Among 11 crystals with the wurtzite structure, which one has a band gap of 2.9 eV, to within 0.1 eV? Each candidate is calculated in turn with HSE06@PBE, using GPAW 26.7.0. Structural relaxation was done beforehand, with PBE.

For every candidate, the mean atomic mass is already known and is given in the following table.

| candidate | mean atomic mass (u) |
|---|---|
| SiC | 20.05 |
| SnC | 65.36 |
| MgO | 20.15 |
| GeC | 42.32 |
| CdSe | 95.69 |
| GaN | 41.87 |
| ZnO | 40.69 |
| AlP | 28.98 |
| SiSn | 73.40 |
| LiF | 12.97 |
| BeTe | 68.31 |

Among crystals with the wurtzite structure, a higher mean atomic mass has mostly gone with a smaller band gap in earlier results. This helps us decide which candidate to try. First, CdSe is calculated, giving a band gap of 1.3 eV. To bring the value up, we pick a crystal with a lower mean atomic mass: BeTe, at 68.31 u. This gives 2.9 eV. This is the crystal we were looking for, so the search stops here.